# The mean nearest-neighbour distance of AlGaIn2N4 (Cm) as a function of biaxial strain in the (001) plane, with a search for a target value

At which biaxial strain in the (001) plane does the mean nearest-neighbour distance of AlGaIn2N4 (Cm) reach 1.981 Å, within 0.001 Å? I answer this with PBEsol calculations in VASP. I could only run the calculations at 0, +0.8, +1.6 and +2.4 %.

Starting at 0 %, I get 1.976 Å.

The value so far is too low. Since stretching a crystal usually moves its atoms apart, I moved to +1.6 %, which gave 1.987 Å.

A straight line through the last two runs reaches the target at about +0.73 %. The nearest available setting is +0.8 %, which gives 1.981 Å.

It meets the target of 1.981 Å within the tolerance, so I made no further runs.